At which biaxial strain in the (100) plane does SiGeN2O (P2_1) attain a density of 3.825 g/cm³ (tolerance 0.007 g/cm³)? This is addressed with revPBE+D3(BJ)-ATM calculations performed in the unnamed plane-wave code. Calculations are available only at the following settings: -0.75, 0, +0.75 and +1.5 %.

Starting at 0 %, the calculation returns 3.783 g/cm³. It is known that stretching a crystal usually lowers its density. As the value so far is too low, the search moves to -0.75 %, which gives 3.829 g/cm³.

The target of 3.825 g/cm³ is thus reached within tolerance after two runs. Interpolating between the calculated points, 3.825 g/cm³ is reached at about -0.685 %.